# The band gap of crystals that contain calcium and the selection of a candidate

Calculations with rSCAN in Quantum ESPRESSO 7.5 were made one candidate at a time to find which of 10 crystals that contain calcium had a band gap of 2.7 eV, with a tolerance of 0.3 eV. Before these calculations, the structures had been relaxed with a different method, PBE.

The mean atomic mass of each candidate was already known and is listed in the following table.

```
candidate    structure  mean atomic mass (u)
CaTi4S8           R-3m                    38
CaMgF4          P4/mmm                    23
Na2CaOF2        P4/mmm                    23
Ca3PCl3          Pm-3m                    37
BaCaNb2O6       P4/mmm                    46
Ca3PI3           Pm-3m                    76
SrCa2MgSi2      Pmc2_1                    41
BaCaTi2O6         Pmm2                    37
Ba3CaMn4O12      P-3m1                    43
CaF2          fluorite                    26
```

In choosing among the candidates, use was made of earlier results for crystals that contain calcium: those with a higher mean atomic mass had mostly shown a smaller band gap.

A first calculation, for Ba3CaMn4O12, gave a band gap of 1.1 eV.

As the value was below the target, BaCaTi2O6 was calculated next, having a lower mean atomic mass, 37 u. It gave 2.6 eV.

It was thus the crystal that had been looked for, with a result matching the target of 2.7 eV.